# Mean nearest-neighbour distance of GaSb (zinc blende) as a function of strain along [111] under uniaxial stress

The task for GaSb (zinc blende) is to find the strain along [111] under uniaxial stress that brings its mean nearest-neighbour distance to 2.656 Å, within 0.002 Å, using PBEsol calculations in VASP 6.6.1. Of all possible settings, only -3, -1.5, 0, +1.5 and +3 % can be used in a run.

First run at 0 %: 2.647 Å.

Because stretching a crystal usually moves its atoms apart, a value that is too low means stepping toward +3 %. Result: 2.655 Å. Close enough to 2.656 Å. Done after two runs.